Here we search 12 crystals of four elements for an effective electron mass of 1.115 mₑ. The tolerance is 0.080 mₑ. We calculate one candidate after the other with LAK in VASP. The crystal structures were relaxed beforehand with a different method, PBE. Here is the band gap of each candidate, as found in earlier calculations.

```
candidate	band gap (eV)
YSc2AlN4 (P2/m)	0.9
Mg2Zn5CdTe8 (R3m)	1.6
TaNbAl2O8 (I-4)	3.6
Ba2CaSn3O9 (Amm2)	1.8
Ga4In2As3P3 (P3m1)	0.4
LuScTa2O8 (Imm2)	3.8
Ge2CSO (Cc)	2.0
Si2GeSnO8 (P3)	3.4
Al3GaSb2As2 (Fmm2)	1.1
Na2TaNbS6 (R3)	1.3
ScTiTaO6 (P4_2nm)	2.9
Cd2SiSnN4 (Pc)	1.2
```

We can lean on earlier results for crystals of four elements. In those, crystals with a larger band gap mostly had a larger effective electron mass. The choice follows this trend.

Our first calculation is for Si2GeSnO8. It gives 0.561 mₑ. That is too low. So next we pick a crystal with a larger band gap: LuScTa2O8, at 3.8 eV. It gives 1.070 mₑ. It meets the target within the tolerance. We have found our crystal.